## Choice of biaxial strain in the (0001) plane for a required band gap in CsRbMg2Cl6 (P-6m2)

The band gap of CsRbMg2Cl6 (P-6m2) depends on the biaxial strain in the (0001) plane. Target: 5.01 eV, tolerance 0.01 eV. Each run is a PBE calculation in VASP 6.6.1. We can run at -3, -2, -1 and 0 % and at no other setting.

The first run is at 0 %. It gives 4.99 eV.

The first run used a setting at the end of the range. Its result was too low. Only settings on one side remain. The next run uses -2 %. It gives 5.09 eV.

The results at -2 % and 0 % bracket the target. We run at -1 %. Result: 5.04 eV.

No setting meets the tolerance. The target 5.01 eV lies between the results for -1 % and 0 %, two neighbouring settings. Neither is close enough. The nearest is 0 %, with 4.99 eV. A straight line between the two results reaches the target at about -0.4 %.